We search 10 crystals of space group P3m1 for a minimum direct gap of 5.45 eV, within 0.20 eV, calculating one candidate at a time with HSE06@PBE in GPAW. The crystal structures were relaxed beforehand with PBEsol. The table below gives the known mean atomic mass of every candidate.

| candidate | mean atomic mass (u) |
|---|---|
| CsRbHfF6 | 56.8 |
| BaGaSnH | 81.7 |
| Zn5HgS6 | 60.0 |
| Cd4TeSe3 | 101.8 |
| Zn3Cd3SeS5 | 64.4 |
| AlGa2Sb2As | 80.8 |
| Mg6TeSe4S | 51.8 |
| Zn2PI | 72.2 |
| ZnSiN2 | 30.4 |
| AlInAs2 | 72.9 |

The choice is guided by earlier results for crystals of space group P3m1, in which a higher mean atomic mass mostly coincides with a smaller minimum direct gap. Starting with CsRbHfF6, the result is 9.63 eV. Above the target, the search moves to a higher mean atomic mass and takes BaGaSnH (81.7 u). This gives 0.86 eV. A linear estimate from the last two results places the target near a mean atomic mass of 68.7 u. The closest remaining candidate is Zn2PI, at 72.2 u, with 1.77 eV. Below the target, the search moves to a lower mean atomic mass and takes Zn5HgS6 (60.0 u). This gives 2.04 eV. After four runs, the search was closed without finding the sought crystal. The results indicate that a match requires mean atomic mass from 56.8 u to 60.0 u. None of the candidates not yet computed lies within these bounds. The best result was 2.04 eV, obtained for Zn5HgS6.